Using PBEsol in Quantum ESPRESSO 7.5, we search for the biaxial strain in the (111) plane at which InP (zinc blende) has a phonon-limited hole mobility at 300 K normal to the strained plane of 93 cm²/(V s), to within 30 cm²/(V s). Mobilities combine HSE06 bands (VASP) with GGA electron–phonon couplings (Quantum ESPRESSO). Calculations are available only at -0.75, 0, +0.75 and +1.5 %.

At 0 %, the first calculation yields 168 cm²/(V s). The value is too high. One run cannot indicate the direction, so we add a second run at -0.75 %, which gives 100 cm²/(V s). The target of 93 cm²/(V s) is thus met within the tolerance, and the search stops here.